The question addressed is which pressure brings the volume per atom of MnCo2 (CdI2 type) to 9.720 Å³, within 0.010 Å³. Answers are obtained from PET-OMAD-S calculations carried out in UPET. Within this study, a crystal can be evaluated at 0, 2.5, 5 and 7.5 GPa only.

The first run, at 0 GPa, gives 9.972 Å³. So far the value is too high. It is known that pressure lowers the volume per atom. The search therefore moves to 5 GPa, and the result is 9.804 Å³. Drawing a straight line through the two most recent points, one expects the target at roughly 7.5 GPa. The run at 7.5 GPa, the nearest available setting, gives 9.727 Å³. This is within the tolerance around the target, and no further runs are needed. The search required three runs in total.

The following table summarises all runs in the sequence in which they were performed.

\begin{tabular}{lr}
\hline
pressure (GPa) & volume per atom (Å³) \\
\hline
0 & 9.972 \\
5 & 9.804 \\
7.5 & 9.727 \\
\hline
\end{tabular}